The question is which of 14 crystals of space group Imm2 has a band gap of 2.387 eV, within 0.100 eV. We calculate the band gap for one candidate at a time, with revTPSS in VASP.

The following table gives, for each candidate, the formation energy as found in earlier calculations.

| candidate | formation energy (eV/atom) |
|---|---|
| YAlGaN3 | -0.91 |
| Zn3TeSeS | -0.54 |
| Al3Ga2As3P2 | -0.43 |
| VW3Si4Ge4 | -0.32 |
| LaLuAl2O6 | -3.37 |
| Zn2Hg2SnS5 | -0.34 |
| Ti3VSi4Ge4 | -0.44 |
| Al3B2As3P2 | -0.13 |
| Hf2SiGeO8 | -2.74 |
| LaScAl2O6 | -3.30 |
| Cd3TeSeS | -0.47 |
| MgZn2Hg2S5 | -0.61 |
| Zn2CdHg2S5 | -0.42 |
| Hg3TeSeS | -0.10 |

Earlier results for crystals of space group Imm2 show that those with a higher formation energy mostly have a smaller band gap. This guides the choice of the next candidate.

1. We begin with Zn3TeSeS. Result: 1.341 eV.
2. That is too low, so a crystal with a lower formation energy is next: MgZn2Hg2S5, with a formation energy of -0.61 eV/atom. It gives 1.136 eV.
3. MgZn2Hg2S5 does not follow the rule of thumb: its result lies further from the target. This shows that the formation energy is not all that matters. The search continues. Since we are below the target, we move to a lower formation energy. YAlGaN3, at -0.91 eV/atom, gives 1.448 eV.
4. The value falls short of the target. A candidate with a lower formation energy is Hf2SiGeO8 (-2.74 eV/atom), and its result is 2.413 eV.

That meets the target of 2.387 eV, so the search stops with this crystal.